For WMo3O12 (Pm), the biaxial strain in the (001) plane is sought at which the effective hole mass equals 1.97 mₑ within a tolerance of 0.03 mₑ. The calculations use rev-vdW-DF2 in Quantum ESPRESSO 7.5. At settings other than 0, +1.5, +3 and +4.5 %, no runs could be done.

Starting at 0 %, one obtains 1.74 mₑ.

Since the search began at an end of the range and the result there is too low, only one side of the range is left to examine. The calculation at +1.5 % gives 1.82 mₑ.

Drawing a straight line through the two most recent results gives an estimate of about +4.3 %. At the nearest available setting, +4.5 %, the value is 2.32 mₑ.

A straight line through the last two runs reaches the target at about +2.4 %. The nearest available setting is +3 %, which gives 1.96 mₑ.

Since this value satisfies the tolerance, the search terminates after four runs.